Search over strain along [0001] under uniaxial stress for AlB2P3 (P3m1). Goal: band gap = 0.285 eV within 0.010 eV. Runs: PBE, VASP. Runs are available only at -1, -0.5, 0 and +0.5 %.

Run 1, at 0 %: 0.216 eV.

Low by more than the tolerance. Second point at +0.5 %: 0.156 eV.

Estimate by straight line: −0.57 %. Next run at −0.5 %: 0.265 eV.

The last step helped but did not reach the target, so −1 % is next. It gives 0.317 eV.

Neither −1 % nor −0.5 % gives a value within tolerance, although the target of 0.285 eV lies between the two results and no setting exists between them. −0.5 % is nearer, at 0.265 eV. Interpolated setting for the target: about −0.69 %.